Al2Au (antifluorite): setting the volume per atom through the choice of strain along [111] under uniaxial stress

Which strain along [111] under uniaxial stress brings the volume per atom of Al2Au (antifluorite) to 18.08 Å³, within 0.01 Å³? Calculations with PET-OMAD-S in UPET can answer this. Please keep in mind that only -1, -0.5, 0, +0.5 and +1 % can be computed. Intermediate settings are not accessible.

At 0 %, the calculation gives 18.04 Å³. Because stretching a crystal usually gives it more volume, and the current value is too low, the appropriate next step is +1 %. The run there gives 18.11 Å³. Linearly, the target would be reached at about +0.57 %. The nearest setting available is +0.5 %, and it yields 18.08 Å³. This meets the target within the tolerance. The search is complete after three runs.